## Finding the share of Si replaced by Ge that gives Si3N4 (P6_3/m) a wanted lattice parameter a

Question: what share of Si replaced by Ge gives Si3N4 (P6_3/m) a lattice parameter a of 7.65 Å, within 0.02 Å? Runs at several settings with SevenNet-l3i5 in SevenNet 0.13.0 answer it. Possible runs are restricted to the settings 0, 33.3, 50, 83.3 and 100 %.

We start at 100 % and obtain 8.12 Å. Next run: 83.3 %, which gives 8.05 Å. It was chosen because the first run used a setting at one end of the range and gave too high a value, so all remaining candidates lie on one side. The change went the right way, so we go on to 33.3 %. The result is 7.80 Å. The linear estimate from the last two runs is about 3 %. The nearest setting that can be used is 0 %. It gives 7.66 Å. With this, the target 7.65 Å is met within the tolerance. The search is complete.